**A search among crystals that contain titanium for a chosen bulk modulus**

In this section, 13 crystals that contain titanium were searched for one with a bulk modulus of 47 GPa to within 5 GPa. The runs were made one after another with PET-OMat-S in UPET 0.3.1. For each candidate, the volume per atom was available from previous calculations, as the table shows.

| candidate | volume per atom (Å³) |
|---|---|
| ZrTiSi2Ge2 (F222) | 16.449 |
| Ti2CuRu (P4mm) | 14.610 |
| Ti4SiGe (P-6m2) | 15.468 |
| La4TiAs4C (P-6m2) | 32.379 |
| Ti2TaNbRu4 (P4/mmm) | 15.339 |
| TiAlAg2 (Cmcm) | 16.924 |
| TiCo2W (P4/mmm) | 13.070 |
| TiNb2Al9 (C2/m) | 15.979 |
| ZrHf4Ti2IrSi8 (Pm) | 16.246 |
| TiSiC2 (R3m) | 11.933 |
| TiSnP2N6 (Imm2) | 13.575 |
| ZrTi2Nb2N5 (R3m) | 10.681 |
| Hf2Ti4CN (P-3m1) | 15.165 |

Among crystals that contain titanium, a larger volume per atom had mostly gone with a lower bulk modulus in earlier results. The choice of candidates followed this trend.

Starting with ZrTi2Nb2N5, the calculation gave 267 GPa.

As the value was above the target, La4TiAs4C was calculated next, having a larger volume per atom, 32.379 Å³. It gave 49 GPa.

This result met the target of 47 GPa within the tolerance, so the crystal sought had been identified after two runs.